### Searching crystals that contain beryllium for a target lattice thermal conductivity at 300 K

Among 9 crystals that contain beryllium, the question is which has a lattice thermal conductivity at 300 K of 180.77 W/(m K), within 7.00 W/(m K). To answer it, candidates are calculated in turn with PET-OMAD-S in UPET. Earlier calculations give the transverse speed of sound for every candidate, as listed below.

| candidate | structure | transverse speed of sound (km/s) |
|---|---|---|
| BeO | zinc blende | 6.9 |
| Zn3BeSe4 | P-43m | 2.5 |
| Be4Te3Se | P-4m2 | 2.9 |
| BeTe | wurtzite | 2.8 |
| BeTe | zinc blende | 2.7 |
| LiBeP | P4/nmm | 4.7 |
| Be4TeS3 | P-43m | 4.0 |
| BeO | P4_2/mnm | 6.3 |
| BeCd2Se3 | P3m1 | 1.9 |

Earlier data on crystals that contain beryllium show a tendency that helps here. Those with a higher transverse speed of sound mostly also have a higher lattice thermal conductivity at 300 K, and the next candidate is chosen accordingly. The first calculation, for BeTe (wurtzite), gives a lattice thermal conductivity at 300 K of 71.24 W/(m K). Since the result lies below the target, we turn to a crystal with a higher transverse speed of sound. This is LiBeP, at 4.7 km/s, and it gives 10.28 W/(m K). This is a step in the wrong direction. For LiBeP the transverse speed of sound did not predict the result well, which shows that other factors matter too. The search goes on. Since the result lies below the target, we turn to a crystal with a higher transverse speed of sound. This is BeO (zinc blende), at 6.9 km/s, and it gives 389.47 W/(m K). Joining the last two results by a straight line, the target falls at a transverse speed of sound of roughly 5.7 km/s. Among those left, BeO (P4_2/mnm) with 6.3 km/s is nearest, and its result is 181.55 W/(m K). This is close enough to 180.77 W/(m K), so this crystal is the answer to the search.